This search targets a uniaxial stress of 0.87 GPa (within 0.20 GPa) for HfSe2 (CdI2 type), varying the strain along [1-100] under uniaxial stress. All runs use HSE06+D3 in VASP. Runs can be performed at -1.6, -0.8, +0.8 and +1.6 %, but not at any intermediate setting.

Starting at +1.6 %, we obtain 1.82 GPa. The value we have is too high, and more stretching needs more tensile stress. This places the next run at +0.8 %, which returns 0.90 GPa. This matches the target of 0.87 GPa within the tolerance, so the search ends.